The task: find the biaxial strain in the (0001) plane at which SnSeS (P3m1) has a mean nearest-neighbour distance of 2.6380 Å, give or take 0.0008 Å. Calculations with PBE+D3(BJ), run in VASP 6.6.1, will answer it. Before you choose, check which settings are available. The calculations exist only for -0.5, 0, +0.5 and +1 %.

Our first try is at +1 %, and it gives 2.6539 Å. So far the value is too high. Since stretching a crystal usually moves its atoms apart, the next setting should lie on the side this points to, so we try +0.5 %. It gives 2.6486 Å. From the last two runs, a linear estimate puts the target at roughly -0.50 %. We take -0.5 %, the nearest available setting, and obtain 2.6380 Å. Here the result matches the target of 2.6380 Å within the tolerance, and the search ends.